Searching films that contain tin for a target work function

In this example we had 8 films that contain tin and wanted to find one with a work function of 4.541 eV, within 0.020 eV. We calculated the work function with PBE in VASP, one candidate at a time. Before starting, we collected the mean nearest-neighbour distance of every candidate from earlier calculations, as shown in the following table.

| candidate | crystal structure | film | mean nearest-neighbour distance (Å) |
|---|---|---|---|
| WSn2(0001) | P6_222 | 5.0 Å | 2.772 |
| CuAuSn8(010) | C222 | 17.7 Å | 2.792 |
| CoSn2(101) | I4/mcm | 4.2 Å | 2.634 |
| Na2AgSn(10-10) | P6_3/mmc | 4.2 Å | 2.930 |
| Al2SnSb3(100) | – | 9 Å, Al at the surface | 3.037 |
| SnSiO4(100) | C2 | 10.0 Å | 1.740 |
| CoRu2Sn(110) | Heusler | 8.8 Å | 2.571 |
| InAuSn(11-20) | P3m1 | 5.6 Å | 2.813 |

We used a trend seen in earlier results for films that contain tin: those with a larger mean nearest-neighbour distance mostly had a smaller work function. This guided which candidate we picked. As the first candidate we took InAuSn(11-20). The result was 4.099 eV. We were below the target. Following the rule of thumb, we tried CoRu2Sn(110), whose mean nearest-neighbour distance of 2.571 Å is smaller. The result was 4.538 eV. That was close enough, and we had found the crystal we were after.